The Debye temperature of crystals of three elements: a screening study

The task is to find, among 13 crystals of three elements, one with a Debye temperature of 290.5 K, within 8.0 K. Candidates are calculated one after another with PBE+D3(BJ) in CP2K. The mean nearest-neighbour distance of each candidate is known from earlier calculations and is listed in the table below.

```
candidate     structure  mean nearest-neighbour distance (Å)
In3AsP2            P3m1                                2.573
LiAgSe     half-Heusler                                2.658
BaCdO2           P4/mmm                                2.613
Ca2LiTl         Heusler                                3.292
Sn4AsP3           Pm-3m                                2.805
Al3SbAs2          I-4m2                                2.503
BaSrPb6           Fm-3m                                3.582
ZnHgSe2            P3m1                                2.521
AlInBi2            P3m1                                2.800
Al4SbP3           P-43m                                2.414
InBAs2            P-4m2                                2.283
Sn4As3P           Pm-3m                                2.856
Al4SbAs3           Pmm2                                2.483
```

For crystals of three elements, earlier results suggest that the Debye temperature is mostly lower where the mean nearest-neighbour distance is larger. We use this as a guide.

We start with Sn4AsP3, which gives 314.0 K.

The result lies above the target, so we pick Sn4As3P, whose mean nearest-neighbour distance of 2.856 Å is larger. Its result is 287.6 K.

With this result inside the tolerance, the search stops here, after two runs.